**Dependence of the minimum direct gap of SiSn (C2/c) on biaxial strain in the (001) plane**

This search addresses the biaxial strain in the (001) plane at which SiSn (C2/c) attains a minimum direct gap of 0.497 eV (tolerance 0.009 eV), using VASP at the PBE level. The accessible settings were limited to -1, -0.5, 0 and +0.5 %, and no intermediate values were considered.

A value of 0.433 eV results from the initial calculation at 0 %. A value below the target is obtained, so a second point is required to establish the trend. At +0.5 %, 0.370 eV results. A linear estimate from the last two runs places the target near -0.51 %, so the closest available setting, -0.5 %, is used next and yields 0.492 eV. With this value, the target of 0.497 eV is reached within the tolerance after three runs, and the search was stopped.